The 11 crystals that contain germanium considered here are calculated one at a time with LDA in CP2K, until one gives a volume per atom of 11.784 Å³ within 0.700 Å³.

The known mean atomic masses of the candidates are as follows.

```json
[
  {"candidate": "GeSnTeSe (Pmm2)", "mean atomic mass (u)": 99},
  {"candidate": "GeC (zinc blende)", "mean atomic mass (u)": 42},
  {"candidate": "Si5Ge2PbC4 (R3)", "mean atomic mass (u)": 45},
  {"candidate": "Si2Ge (P-3m1)", "mean atomic mass (u)": 43},
  {"candidate": "Si3Ge (Cm)", "mean atomic mass (u)": 39},
  {"candidate": "Si3GeSn (R3m)", "mean atomic mass (u)": 55},
  {"candidate": "GeSnTe4 (P-3m1)", "mean atomic mass (u)": 117},
  {"candidate": "SiGe5Sn4 (Imm2)", "mean atomic mass (u)": 87},
  {"candidate": "SiGe3 (P3m1)", "mean atomic mass (u)": 61},
  {"candidate": "Zn7GeO8 (Cm)", "mean atomic mass (u)": 41},
  {"candidate": "Sc2GeSb2Te7 (P3m1)", "mean atomic mass (u)": 108}
]
```

For crystals that contain germanium, earlier calculations indicate that the volume per atom is mostly larger where the mean atomic mass is higher. The selection of candidates follows this trend.

1. The search begins with GeSnTe4, which gives 28.296 Å³.
2. The result exceeds the target. The next candidate is therefore GeC, whose mean atomic mass is lower at 42 u, and it yields 11.435 Å³.

With the target of 11.784 Å³ met within the tolerance, the search ends here, after two runs, with this crystal.